We look for the pressure that brings the volume per atom of LaYO3 (P3m1) to 14.7 Å³ within 0.1 Å³, using PBE in Quantum ESPRESSO. Runs are possible at 0, 5, 10 and 20 GPa, and at no other setting.

At 0 GPa, the first calculation yields 15.3 Å³.

The current result is too high. We use the fact that pressure lowers the volume per atom and choose 10 GPa as the next setting. This run gives 14.2 Å³.

A linear estimate puts the target at about 5.5 GPa. The closest available setting is 5 GPa, which yields 14.7 Å³.

That is close enough to the target 14.7 Å³, and the search ends. It takes three runs in total.